Target: a density of 8.11 g/cm³ for RbKAu2 (Heusler), within 0.06 g/cm³. Variable: pressure. Method: PBEsol in GPAW. Runs can be made only at 0, 1, 2, 3 and 4 GPa. Settings in between cannot be run.

The first run is at 0 GPa. It gives 6.97 g/cm³. Because pressure raises the density and the current value is too low, the next setting to try is 2 GPa. This yields 7.62 g/cm³. The value moved toward the target but did not reach it. A run further on, at 3 GPa, gives 7.88 g/cm³. By a linear estimate the target lies near 3.9 GPa. The nearest setting available is 4 GPa. Result: 8.12 g/cm³. The target was 8.11 g/cm³. This result is within the tolerance, so the search ends.